For ReB2 (P6_3/mmc), which pressure brings the volume per atom to 9.12 Å³? We accept a result within 0.01 Å³. Calculations are done with SevenNet-l3i5, using SevenNet. The available settings are 0, 1.5, 3 and 6 GPa. No other values can be run.

At 1.5 GPa, the first run gives 9.17 Å³. We try 6 GPa next, because the value is too high and pressure lowers the volume per atom. The run gives 9.04 Å³.

A straight line through the last two runs reaches the target at about 3.2 GPa. The nearest available setting is 3 GPa. It gives 9.12 Å³. This meets the target of 9.12 Å³. The search took three runs.